## Finding a suitable effective hole mass among crystals that contain iodine

Here the question is which of 11 crystals that contain iodine reaches an effective hole mass of 2.99 mₑ, within 0.10 mₑ. The candidates are calculated with rVV10 in the unnamed plane-wave code, one at a time.

The following table shows the minimum direct gap of the candidates, as found in earlier calculations.

| candidate | structure | minimum direct gap (eV) |
|---|---|---|
| H2C9S2I2N2 | P-1 | 1.38 |
| H9C14I | Pnma | 2.45 |
| ScPbPI2 | P-6m2 | 0.79 |
| In2ICl | Amm2 | 1.22 |
| CdI2 | P4_2/nmc | 1.69 |
| AsTeI | P3m1 | 0.96 |
| PTeI | P3m1 | 0.77 |
| BiI | C2/m | 0.42 |
| SnPb2I6 | P-3m1 | 1.78 |
| Sn3I5Br | P3m1 | 1.51 |
| HgI2 | P4_2/nmc | 0.78 |

Since earlier results for crystals that contain iodine show that a larger minimum direct gap mostly goes with a larger effective hole mass, we can use the minimum direct gap to guide the choice.

The first candidate is ScPbPI2, with an effective hole mass of 0.66 mₑ.

As the value falls short of the target, a crystal with a larger minimum direct gap is chosen next. This is H9C14I, at 2.45 eV, and the result is 2.94 mₑ.

This matches the target within the tolerance, so this crystal is the one we were looking for.